A search over biaxial strain in the (001) plane for a target density in ZrTi2MoC4 (C2/m)

Aim of this experiment: find the biaxial strain in the (001) plane that brings the density of ZrTi2MoC4 (C2/m) to 6.44 g/cm³ (tolerance 0.01 g/cm³). Method: r2SCAN, as implemented in VASP. The runs can only be carried out at the following settings: -1.5, -1, -0.5 and 0 %.

We start at -1 % and obtain 6.41 g/cm³. Known from physics: stretching a crystal usually lowers its density. With the current value too low, the search moves to -1.5 % and obtains 6.46 g/cm³. Since -1.5 % and -1 % are adjacent settings and their results lie on opposite sides of the target of 6.44 g/cm³, the search cannot go further. Neither is close enough. Of the two, -1.5 % comes nearer, giving 6.46 g/cm³. Drawing a straight line between the two results, the target would lie at about -1.30 %.